The task is to find one of 11 crystals that contain molybdenum whose mean nearest-neighbour distance is 2.588 Å, within 0.020 Å. The mean nearest-neighbour distance is obtained from calculations with PET-OMAD-S in UPET 0.3.1, made for a single candidate at a time. The candidates are listed below together with their mean atomic mass, which is known already.

| candidate | structure | mean atomic mass (u) |
|---|---|---|
| Ti2TaNbMo2Si12 | C2 | 49.92 |
| Ti2VMoSi4 | Pmm2 | 44.37 |
| WMo | R-3m | 139.90 |
| WMoSi4 | Cmmm | 65.36 |
| Ta3ZnMo3Ge | R3 | 121.09 |
| WMoO6 | Pmm2 | 46.97 |
| WMoN2 | Imm2 | 76.95 |
| Hf5TiMo2N4 | C2 | 99.02 |
| TaWMo3 | Cm | 130.53 |
| VMoC2 | P4/mmm | 42.73 |
| Ta3Mo3CN5 | P2 | 76.06 |

Among crystals that contain molybdenum, a higher mean atomic mass has mostly gone together with a larger mean nearest-neighbour distance in earlier results. The search makes use of this tendency. For the first candidate, WMo, the mean nearest-neighbour distance is found to be 2.692 Å. This is too high, so a crystal with a lower mean atomic mass comes next: TaWMo3, whose mean atomic mass is 130.53 u. It gives 2.715 Å. With TaWMo3 the result moves away from the target rather than towards it. The mean atomic mass is thus not all that matters, though it still guides the further search. Since the result exceeds the target, we turn to a lower mean atomic mass and take Ta3ZnMo3Ge, with 121.09 u, which gives 2.570 Å. This is the crystal that was sought, and the search ends here.